The aim was to identify, among 9 crystals that contain gallium, a crystal whose bulk modulus equals 42.47 GPa to within 7.00 GPa. Calculations at the SevenNet-l3i5+D3(BJ) level were run with SevenNet 0.13.0 for one candidate at a time.

From earlier calculations, the following values of volume per atom are available for the candidates.

\begin{tabular}{lr}
\hline
candidate & volume per atom (Å³) \\
\hline
Ga4TeSe3 (P3m1) & 26.245 \\
Y2AlGa3In2O12 (R3) & 11.592 \\
Ga3InS4 (P3m1) & 22.728 \\
ScGaInN3 (Pm) & 13.819 \\
AlGaBi2O6 (R3) & 11.537 \\
Ga2InAs3 (P6\_3mc) & 24.811 \\
AlGaB2N4 (Amm2) & 8.242 \\
GaN (zinc blende) & 11.527 \\
Al5GaN6 (P31m) & 10.580 \\
\hline
\end{tabular}

In earlier results for crystals that contain gallium, candidates with a larger volume per atom mostly showed a lower bulk modulus. The search is directed accordingly.

A first calculation for GaN gave 178.49 GPa. The value exceeds the target. Accordingly, Ga2InAs3, whose volume per atom is larger at 24.811 Å³, was calculated next and yielded 56.18 GPa. Drawing a straight line through the previous two results pointed to a volume per atom of about 26.300 Å³. Among those left, Ga4TeSe3 (26.245 Å³) was closest. Its result was 28.78 GPa. The search was ended without a match. From the results obtained so far and the rule by which the search was guided, the volume per atom of the wanted crystal is expected to lie between 24.811 Å³ and 26.245 Å³, but none of the untried candidates falls in that interval. The closest result was obtained for Ga4TeSe3, with 28.78 GPa.